The task here is to find the pressure that brings the mean nearest-neighbour distance of ZrTiS4 (P-3m1) to 2.512 Å, with a tolerance of 0.001 Å. The answer comes from calculations with rVV10 using VASP. Calculations are available only at the following settings: 0, 0.5, 1, 1.5 and 2 GPa.

At 1 GPa, the first calculation gives 2.515 Å. The value so far is too high. Since pressure usually brings the atoms closer together, the next setting should lie on the side this indicates, so we try 2 GPa. It gives 2.509 Å.

A linear estimate from the last two runs puts the target at about 1.50 GPa. The nearest setting we can use is 1.5 GPa, and it gives 2.512 Å. The search therefore ends after three runs, since the result is within the tolerance.